**Search over share of Ti replaced by Sn for the target lattice parameter a of ZrTiO4 (Pmma)**

Runs with PBEsol in the unnamed code determine at which share of Ti replaced by Sn the lattice parameter a of ZrTiO4 (Pmma) equals 6.788 Å, within 0.005 Å. The search is limited to the settings 0, 25, 50, 75 and 100 %.

At 0 %, the first calculation yields 6.703 Å. The opening run at the extreme setting falls short of the target. This leaves settings on one side only, and 50 % comes next, with a result of 6.767 Å.

A straight line through the last two runs reaches the target at about 66 %. The nearest available setting is 75 %, which gives 6.789 Å. That is within the tolerance, which ends the search after three runs.